The aim is to find, among 12 crystals of space group P-3m1, one with an elastic constant C44 of 40.5 GPa, within 7.0 GPa. Candidates are calculated one by one with PBEsol in VASP.

Earlier calculations provide these mean nearest-neighbour distances for the candidates:

```
candidate   mean nearest-neighbour distance (Å)
ZnCoTe2                                   2.618
TiTaN2                                    2.164
InCu2Au                                   2.663
Li2HfN2                                   2.087
Zr3C2N                                    2.302
PdPtTe4                                   2.695
Sr3HfTi2O9                                2.116
LaSc2N3                                   2.333
GdY2N3                                    2.436
LiSbS2                                    2.701
Mg3Te2Se                                  2.859
SiSn                                      2.533
```

The choice draws on earlier results for crystals of space group P-3m1: there, a larger mean nearest-neighbour distance usually comes with a lower elastic constant C44. First calculated is LaSc2N3: 116.3 GPa. The value exceeds the target, which points to a larger mean nearest-neighbour distance. ZnCoTe2, with 2.618 Å, gives 39.4 GPa. This crystal fits the target, and no further candidates are needed.